Calculations with r2SCAN in VASP are used to find the pressure at which Ga4C (P-43m) has a mean nearest-neighbour distance of 2.0435 Å, within 0.0020 Å. Calculations can be carried out at 0, 2, 4, 6 and 8 GPa and at no other settings.

At 2 GPa, a value of 2.0325 Å is obtained in the first run.

Because pressure usually brings the atoms closer together, and the value so far is too low, the search was moved to 0 GPa. A value of 2.0445 Å was found.

This is within the tolerance, and the search ends after two runs.